Choosing the pressure that gives CrMo3N4 (P-3m1) a target maximum atomic spin moment

The pressure is varied until the maximum atomic spin moment of CrMo3N4 (P-3m1) lies within 0.01 μB of 2.16 μB. The maximum atomic spin moment is obtained with HSEsol in the unnamed plane-wave code. The crystal structures had been relaxed beforehand with a different method, PBEsol. Only the settings 0, 5, 10 and 15 GPa are available for calculation.

Starting at 0 GPa, the result is 2.23 μB. A value that is too high at the end of the range leaves only one direction open. This was the case for the first run. The next run used 5 GPa. The calculation gave 2.20 μB.

A linear estimate from the last two runs places the target near 11.7 GPa. The run at 10 GPa, the nearest available setting, gives 2.16 μB. The deviation from 2.16 μB is within the tolerance. In total, the search took three runs.